We looked for a minimum direct gap of 3.36 eV, within 0.20 eV, among 13 crystals of two elements. One candidate at a time was calculated with LDA in Elk. The calculations used structures that had previously been relaxed with r2SCAN+D3(BJ). Each candidate is listed below with its known mean atomic mass.

```
candidate    structure  mean atomic mass (u)
SnCl4            P-43m                    52
BeS        zinc blende                    21
ZrCl4             P2/c                    47
CdSe          wurtzite                    96
HfS2         CdI2 type                    81
LiCl         CsCl type                    21
AlSe              C2/m                    53
SnSe2             Ibam                    92
BeSe             P-3m1                    44
SiSe2             Ibam                    62
ZrSe2         P4_2/nmc                    83
BaS2              Cmmm                    67
HgBr2           Cmc2_1                   120
```

The search is guided by a trend seen in earlier results for crystals of two elements. In these, a higher mean atomic mass is mostly accompanied by a smaller minimum direct gap.

The first calculation, for CdSe, gave 0.36 eV.

To raise the result, the next candidate needed a lower mean atomic mass. ZrCl4, with 47 u, gave 3.46 eV.

It is therefore the crystal that was looked for. The search required two runs.